**Tuning the strain normal to the plane of Sb2S3 (Pnma) by biaxial strain in the (100) plane**

The aim here is to find the biaxial strain in the (100) plane at which Sb2S3 (Pnma) has a strain normal to the plane of 1.398 %, to within 0.100 %. The runs were done with rev-vdW-DF2 in VASP. Calculations are available only at the following settings: -1.5, -0.75, +0.75 and +1.5 %.

The first run, at +0.75 %, gives −0.632 %. The value so far is too low. Since a crystal that is stretched in a plane usually gets thinner across it, the next setting to try is −1.5 %, which gives 1.435 %. This is within the tolerance of the target, so the search stops here after two runs.